For AlSb (zinc blende), we search for the share of Sb replaced by P that brings the maximum zone-centre vibration frequency to 328.0 cm⁻¹, allowing a deviation of 5.0 cm⁻¹. All runs use PBE in VASP. Only the following settings are available for runs: 0, 25, 50, 75 and 100 %.

We begin at 25 % and obtain 350.5 cm⁻¹.

This is too high, and one run cannot tell us which way to go. A second run at 75 % gives 398.0 cm⁻¹.

Drawing a straight line through the last two results, we expect the target near 1 %. We run at 0 %, the closest setting available, and obtain 328.4 cm⁻¹.

That is within the tolerance, and the search is complete.